Among 11 crystals of space group C222, I look for one with a band gap of 3.7 eV, allowing 0.1 eV either way. Each candidate is calculated separately with optB86b-vdW in VASP 6.6.1. The crystal structures used here had already been relaxed with PBEsol. I do not need to calculate the mean atomic mass. It is known for all candidates and listed here.

```
candidate    mean atomic mass (u)
HfTa2Si4Ge2                  88.7
Ge2SnO6                      40.0
AuPtSn8                     134.2
Si2GeO6                      25.0
SnC2O6                       26.5
Cr2MoSi6                     40.9
Si4GeSnO12                   27.5
Sn9Pb3O16                    69.5
Si2SnO6                      30.1
Ti2SnO6                      34.5
WMo2Si6                      60.5
```

Earlier results on crystals of space group C222 link a higher mean atomic mass to a smaller band gap in most cases, and I rely on that when picking candidates.

1. For Si2GeO6, the first crystal I calculate, the result is 4.6 eV.
2. To bring the value down, I go to a crystal with a higher mean atomic mass: Cr2MoSi6 (40.9 u). It gives 0.2 eV.
3. A straight line through the last two results puts the target at a mean atomic mass of about 28.3 u. Of the crystals left, Si4GeSnO12 comes nearest, with 27.5 u, and it gives 3.6 eV.

That matches the target of 3.7 eV, and I stop after three runs.